Among 12 crystals that contain gallium, we want one whose minimum direct gap comes to 0.428 eV, within 0.100 eV. The calculations use WC in GPAW 26.7.0, one candidate at a time. The crystal structures themselves come from an earlier relaxation with PBE, a separate method. Here is the mean atomic mass of each candidate, which is already known:

| candidate | structure | mean atomic mass (u) |
|---|---|---|
| ScGa2B3N6 | P3m1 | 25.1 |
| Sc2AlGaN4 | Cm | 30.3 |
| AlGaBSb3 | C222_1 | 78.8 |
| Sc2GaInCd2O8 | C2/m | 44.8 |
| Ga2AsP | R3m | 61.3 |
| Ga8SbP7 | Cm | 56.0 |
| ScAlGa2O6 | R3 | 30.7 |
| ScAl2GaO6 | R3 | 26.5 |
| LaGa2BiO6 | P4/mmm | 58.3 |
| YGa2InN4 | Cm | 49.9 |
| GaBiO4 | P3_121 | 57.1 |
| AlGaBAs3 | C222_1 | 55.4 |

To choose well, we use what earlier results show for crystals that contain gallium, namely that a higher mean atomic mass mostly comes with a smaller minimum direct gap.

We begin with ScGa2B3N6, and the result is 2.411 eV. Too high. So we look for a higher mean atomic mass and choose YGa2InN4, at 49.9 u. Its result is 0.762 eV. If we draw a straight line through the last two results, the target falls at a mean atomic mass of about 54.9 u. The closest remaining candidate is AlGaBAs3 (55.4 u), which gives 1.075 eV. The result for AlGaBAs3 moved away from the target, against the rule of thumb. So the mean atomic mass does not decide everything here, and we carry on with the search. To bring the value down, we go to a crystal with a higher mean atomic mass: Ga2AsP, at 61.3 u. This gives 0.671 eV. Since the result is too high, the next candidate should have a higher mean atomic mass. We take AlGaBSb3 (78.8 u) and get 0.459 eV. We have found our crystal, so the search is finished.